## Crystals of space group P3m1 with a prescribed elastic constant C11

Problem: which of 8 crystals of space group P3m1 has an elastic constant C11 of 169.1 GPa, within 4.0 GPa? The elastic constant C11 is calculated with rev-vdW-DF2 in VASP, one candidate at a time. The table gives the mean nearest-neighbour distance of the candidates, taken from earlier calculations.

| candidate | mean nearest-neighbour distance (Å) |
|---|---|
| CdPb2I6 | 3.1728 |
| In2TeSe | 2.7696 |
| Ag2PbSbI | 2.8739 |
| CdPb2Cl6 | 2.8347 |
| ZrSeS | 2.6082 |
| TiWSe2S2 | 2.4620 |
| SrIBr | 3.1360 |
| CdPb2Br6 | 2.9743 |

For crystals of space group P3m1, earlier results indicate that the elastic constant C11 is mostly lower where the mean nearest-neighbour distance is larger. The choice of candidates follows this trend.

In2TeSe is calculated first and gives 54.3 GPa. Since the value is below the target, we move to a smaller mean nearest-neighbour distance and take TiWSe2S2, whose mean nearest-neighbour distance is 2.4620 Å. The result is 166.8 GPa. The result is within the tolerance, so this is the crystal that was looked for.